## Minimum direct gap of AlN (wurtzite) as a function of pressure

Target: a minimum direct gap of 4.49 eV ± 0.02 eV for AlN (wurtzite). Parameter varied: pressure. Method: PBE, the unnamed code. The protocol allows calculations at 0, 3, 6, 9 and 12 GPa and at no intermediate or further settings.

First setting: 0 GPa. Result: 4.03 eV. Since the result at the extreme setting was already too low, the search continues on the one remaining side with 3 GPa, which gives 4.16 eV. A straight line through the last two runs reaches the target at about 10.6 GPa. The nearest available setting is 12 GPa, which gives 4.50 eV. This is within the tolerance, and the search ends.